Finding the biaxial strain in the (100) plane that gives MgSiO3 (Cm) the wanted strain normal to the plane

The question is at which biaxial strain in the (100) plane the strain normal to the plane of MgSiO3 (Cm) reaches -1.229 %, within 0.200 %. We answer it with rigid-ion Morse calculations in LAMMPS. We can only run the calculation at a fixed set of settings, namely -1.5, -0.75, +0.75 and +1.5 %.

The first run, at -1.5 %, gives 2.513 %. The value so far is too high. We know that a crystal that is stretched in a plane usually gets thinner across it, so the next setting should lie on the side that corrects this. That points to -0.75 %, which gives 1.226 %. A straight line through the last two results hits the target at roughly +0.68 %. The nearest setting to that is +0.75 %, which gives -1.147 %. This is close enough to the target of -1.229 %, and we can stop.